## Which share of P replaced by Sb gives GaP (zinc blende) the wanted shear modulus

Goal: a shear modulus of 32.7 GPa for GaP (zinc blende), within 1.0 GPa, by choice of share of P replaced by Sb. The runs are done with PET-MAD-S 1.6 in UPET. The calculations can be set up for the following settings and no others: 0, 25, 50, 75 and 100 %.

We start at 25 % and obtain 43.4 GPa.

The result exceeds the target. A second run at 0 % is needed to see the trend, and it yields 49.6 GPa.

A straight line through the last two runs reaches the target at about 68 %. The nearest available setting is 75 %, which gives 32.2 GPa.

The deviation from the target of 32.7 GPa is within the tolerance, so no further runs are needed.